### Which of the crystals that contain silver has the wanted Young's modulus

The question was which of 11 crystals that contain silver reaches a Young's modulus of 70.98 GPa within 4.00 GPa, and we answered it by calculating one candidate at a time with MACE-MPA-0 in MACE. The table below lists the volume per atom of each candidate, as known from earlier calculations.

```
candidate	structure	volume per atom (Å³)
Co2Ag3	R-3m	15.326
AlCo2Ag	P-6m2	13.375
NbCoAgRh	Pmmm	14.791
AgMo	R-3m	16.457
GaCd2AgS4	I-42m	24.285
Rb3K3Ag2O2	P4mm	32.864
AlNiCu2Ag	Pm	13.662
Na12CuAgAu2O8	Amm2	18.266
MgAg	CsCl type	18.497
Mg2ZnCdAgAu	P3m1	18.822
InAg6Sn	P-6m2	19.255
```

Since crystals that contain silver with a larger volume per atom have mostly shown a lower Young's modulus in earlier results, the candidates are chosen with this in mind.

Starting with Na12CuAgAu2O8, we obtain 41.02 GPa. As this falls short of the target, we moved to Co2Ag3, a crystal with a smaller volume per atom (15.326 Å³), which gives 109.38 GPa. The last two results, taken on a straight line, call for a volume per atom near 16.977 Å³, and the best match remaining, AgMo with 16.457 Å³, gives 71.45 GPa. With this the target of 70.98 GPa is met within the tolerance, and this crystal is the answer.